At which biaxial strain in the (001) plane does the minimum direct gap of SnS (Pnma) come to 1.010 eV, within 0.010 eV? Calculations with WC in FLEUR MaX-R8.1 are used to answer this. Each structure had first been relaxed with HSE06. Calculations are available only at the following settings: -3, -1.5, 0, +1.5 and +3 %.

The search begins at 0 %, which gives 1.108 eV.

Too high so far. To find out which way to move, a second run is made at +1.5 %, and it yields 1.165 eV.

The last two runs, joined by a straight line, point to about -2.6 %. The nearest setting that can be used is -3 %, giving 1.013 eV.

This value is acceptable, being within the tolerance, and the search concludes with three runs in all.